## Finding the biaxial strain in the (110) plane that gives Si (diamond) a chosen minimum direct gap

Calculations with rVV10 in VASP are used to find the biaxial strain in the (110) plane at which the minimum direct gap of Si (diamond) comes to 2.344 eV, within 0.020 eV. The available runs cover 0, +0.75, +1.5 and +2.25 % and nothing in between.

The search opens at 0 %, where the result is 2.593 eV.
An extreme setting was tried first, and the result was too high. The settings on the far side of it do not exist, so the search turns to +1.5 %. This run gives 2.344 eV.
This lies close enough to the target to end the search.